## Finding the strain along [100] under uniaxial stress at which Mg3ZnO4 (Pmmm) reaches a target volume per atom

To answer at which strain along [100] under uniaxial stress the volume per atom of Mg3ZnO4 (Pmmm) reaches 9.41 Å³ within 0.01 Å³, runs with rigid-ion Morse in LAMMPS are carried out. Within this work, runs are possible at -3, -2, -1 and 0 % and at no other settings.

The first run, at -1 %, gives 9.36 Å³. It is known that stretching a crystal usually gives it more volume. With the present value too low, the next run therefore uses 0 %, which yields 9.41 Å³. Since this result is close enough to the target of 9.41 Å³, the search ends.